Worked example: searching crystals that contain tungsten for a target maximum zone-centre phonon frequency without LO shift

We are looking for a maximum zone-centre phonon frequency without LO shift of 207.1 cm⁻¹, within 30.0 cm⁻¹, among 13 crystals that contain tungsten. The maximum zone-centre phonon frequency without LO shift is calculated for one crystal at a time, with SevenNet-0 in SevenNet 0.13.0. To guide the choice, we use the mean atomic mass, which is known for all candidates:

```json
[
  {"candidate": "CuIrWMo", "structure": "Pmm2", "mean atomic mass (u)": 134},
  {"candidate": "Ta3W2N5", "structure": "P-6m2", "mean atomic mass (u)": 98},
  {"candidate": "Ti3WSi8", "structure": "Amm2", "mean atomic mass (u)": 46},
  {"candidate": "WMo", "structure": "Cmme", "mean atomic mass (u)": 140},
  {"candidate": "Li2TiWO6", "structure": "P4/mmm", "mean atomic mass (u)": 34},
  {"candidate": "Ca2CeWS6", "structure": "P4/mmm", "mean atomic mass (u)": 60},
  {"candidate": "NbW3", "structure": "P2/m", "mean atomic mass (u)": 161},
  {"candidate": "VWN2", "structure": "P-6m2", "mean atomic mass (u)": 66},
  {"candidate": "K2TiWO6", "structure": "P4/mmm", "mean atomic mass (u)": 41},
  {"candidate": "Ca2CuWO6", "structure": "Fm-3m", "mean atomic mass (u)": 42},
  {"candidate": "TaW3Si7Ge", "structure": "Imm2", "mean atomic mass (u)": 83},
  {"candidate": "VW2N3", "structure": "P-6m2", "mean atomic mass (u)": 77},
  {"candidate": "WSnSeS3", "structure": "Ima2", "mean atomic mass (u)": 80}
]
```

For crystals that contain tungsten, earlier results show the mean atomic mass and the maximum zone-centre phonon frequency without LO shift mostly moving in opposite directions, so a higher mean atomic mass suggests a lower maximum zone-centre phonon frequency without LO shift. That guides our choice. First up is WSnSeS3, with a result of 315.6 cm⁻¹. Too high a result points to a higher mean atomic mass, and Ta3W2N5, at 98 u, is calculated next, yielding 617.8 cm⁻¹. Contrary to what we expected, Ta3W2N5 is further from the target. Clearly, more than the mean atomic mass matters. Since the result exceeds the target, the next candidate has a higher mean atomic mass. This is NbW3 (161 u), which gives 189.9 cm⁻¹. This crystal meets the target, and we have found it after three runs.